We want the pressure at which Ca3H2I4 (I4/mmm) has a density of 3.26 g/cm³. A deviation of up to 0.04 g/cm³ is acceptable. The calculations use r2SCAN in GPAW 26.7.0. Only the settings 0, 1.5, 3 and 6 GPa are open to us.

First run: at 6 GPa, the result is 3.78 g/cm³. At this point the value is too high. A known fact helps here: pressure raises the density. It points the search toward 1.5 GPa. The value for 1.5 GPa is 3.24 g/cm³. That result is close enough to the target of 3.26 g/cm³. The search stops here.